We look for the biaxial strain in the (001) plane at which the density of Pd4Si3Ge (Pm) reaches 7.94 g/cm³, within 0.01 g/cm³, using PBEsol in Quantum ESPRESSO. Only the settings 0, +1.2, +2.4 and +3.6 % are available for runs.

First, at 0 %: 8.13 g/cm³. It is known that stretching a crystal usually lowers its density. As the current value is too high, the search moves to +1.2 % and obtains 8.03 g/cm³. Drawing a straight line through the last two points puts the target near +2.3 %. We run the closest available setting, +2.4 %, and get 7.94 g/cm³. That is close enough to the target of 7.94 g/cm³, and the search stops here.